Search among 12 films with (100) faces for an ionisation energy of 6.7 eV, within 0.1 eV. Each ionisation energy is calculated separately, with LAK in VASP 6.6.1. The geometries come from an earlier relaxation with r2SCAN.

Each candidate has a known band gap from earlier work. The values are these:

```
candidate	crystal structure	film	band gap (eV)
Li2CN2(100)	I4/mmm	3.7 Å	3.81
PbHBrO(100)	Pnma	10.9 Å	3.43
SnPbTeSe(100)	P4/nmm	4.4 Å	1.25
Cd2SeS(100)	Pmn2_1	8.4 Å	2.12
Si3Sn(100)	C2/m	13.2 Å, H-capped	1.42
B3P2N(100)	Imm2	9.0 Å	1.59
InAlN2(100)	Pna2_1	8.6 Å	1.40
InHO2(100)	Pmn2_1	10.0 Å	2.23
SiO2(100)	rutile	12.6 Å	5.68
Ge(100)	P4_32_12	8.9 Å, H-capped	1.64
P3N5(100)	Imm2	3.9 Å	0.17
YClO(100)	P4/nmm	9.7 Å	4.79
```

Among films with (100) faces, earlier results link the two properties. When the band gap is larger, the ionisation energy is mostly higher. The choice follows this.

The search begins with InAlN2(100), whose ionisation energy is 5.4 eV.

The last result is too low. So a crystal with a larger band gap is next: PbHBrO(100), with 3.43 eV. It gives 6.9 eV.

The last result is too high. So a crystal with a smaller band gap is next: InHO2(100), with 2.23 eV. It gives 6.7 eV.

This crystal matches the target 6.7 eV. The search stops after three runs.